Goal: find the pressure at which the density of CdSnSe2 (P-6m2) reaches 5.2 g/cm³, within 0.1 g/cm³. We run rVV10 calculations in the unnamed code. The setup allows runs at 0, 1.5, 3 and 6 GPa and at no other settings.

We begin with 0 GPa, which yields 4.7 g/cm³.

So far the value is too low, and pressure raises the density. This points to 3 GPa as the next setting. It gives 5.2 g/cm³.

This meets the target of 5.2 g/cm³, so no further runs are needed.